For Ni3Si (Cu3Au type), the task is to tune the biaxial strain in the plane normal to [001] until the volume per atom is 10.26 Å³ to within 0.03 Å³. The calculations were done with PBE in the unnamed plane-wave code. Runs are limited to -4.96, -3.8, 0, +0.77 and +0.92 %, and no other settings are available.

The first run, at 0 %, gives 10.78 Å³. As the value is too high and stretching a crystal usually gives it more volume, the search shifts to −3.8 %. That run gave 10.34 Å³. From the last two runs, a linear estimate gives about −4.49 %. The next run is at −4.96 %, the closest setting available, and it gives 10.20 Å³. So the search ends without a match. The results for −4.96 % and −3.8 % bracket 10.26 Å³, but both are outside the tolerance. The nearest is −4.96 % at 10.20 Å³, and a linear interpolation suggests the target would be reached at about −4.46 %.